## Finding the biaxial strain in the (0001) plane that gives AlN (wurtzite) a chosen minimum direct gap

Using PBE in VASP, we vary the biaxial strain in the (0001) plane for AlN (wurtzite) until its minimum direct gap comes to 3.898 eV, within 0.030 eV. Only the settings -1.5, -0.75, 0, +0.75 and +1.5 % are available for runs.

We start at 0 % and obtain 4.056 eV. We are above the target and cannot yet tell which way to move, so we run at -0.75 %. The result is 4.207 eV. A straight line through the last two runs reaches the target at about +0.78 %. The nearest available setting is +0.75 %, which gives 3.905 eV. The result lies within the tolerance, and the search is done after three runs.